Search over biaxial strain in the (010) plane for a target mean nearest-neighbour distance of NiCu2Ag3Sn2 (Amm2)

To find the biaxial strain in the (010) plane giving NiCu2Ag3Sn2 (Amm2) a mean nearest-neighbour distance of 2.719 Å (tolerance 0.001 Å), a series of PET-OMat-S calculations was run in UPET 0.3.1. Settings other than -2.25, -1.5, -0.75 and 0 % cannot be run.

The first run, at 0 %, gives 2.738 Å. The current result is too high. Since stretching a crystal usually moves its atoms apart, the next run uses −1.5 %, on the side this indicates. It gives 2.724 Å. The linear estimate is −2.04 %. The next run is therefore at −2.25 %, and it gives 2.719 Å. This is within the tolerance, and the search ends.